Target density of TaWN2 (Pmm2): determination of the biaxial strain in the (001) plane

The biaxial strain in the (001) plane is sought at which TaWN2 (Pmm2) has a density of 15.687 g/cm³ within 0.030 g/cm³. Each run is a PBE calculation in the unnamed code. The choice of setting is restricted to -1.5, -0.75, 0, +0.75 and +1.5 %.

A first run at 0 % yields 15.358 g/cm³. With the value too low and given that stretching a crystal usually lowers its density, the next run uses -0.75 %. It gives 15.520 g/cm³. By a straight line through the last two results, the target lies at about -1.52 %. Run at the nearest setting, -1.5 %: 15.680 g/cm³. This meets the target within the tolerance, and no further runs are needed.